This example shows how to search for the strain along [0001] under uniaxial stress that brings the mean nearest-neighbour distance of GaAlP2 (P3m1) to 2.372 Å, within 0.001 Å. Each run is a PBE calculation in VASP. Each calculation has to use one of the settings listed here: -1.6, -0.8, 0, +0.8 and +1.6 %.

At 0 %, the first run comes out at 2.381 Å. At the moment the value is too high. It helps to recall that stretching a crystal usually moves its atoms apart. Following this, we choose -0.8 %, and the result is 2.379 Å. That step was in the right direction but fell short, so we continue to -1.6 %, which gives 2.372 Å. This is near enough to 2.372 Å, so we stop after three runs.